Sought: the biaxial strain in the (110) plane at which SrF2 (fluorite) has a volume per atom of 15.860 Å³, within 0.010 Å³. Calculated with WC in SIESTA. No settings other than -0.5, 0, +0.5 and +1 % are available for runs.

Starting at +1 % gives 15.962 Å³. The current value is too high. It is known that stretching a crystal usually gives it more volume. The next setting is therefore 0 %, giving 15.774 Å³. The last two runs, joined by a straight line, put the target at about +0.46 %. The run at +0.5 %, nearest available, gives 15.866 Å³. The result is within the tolerance, and the search stops.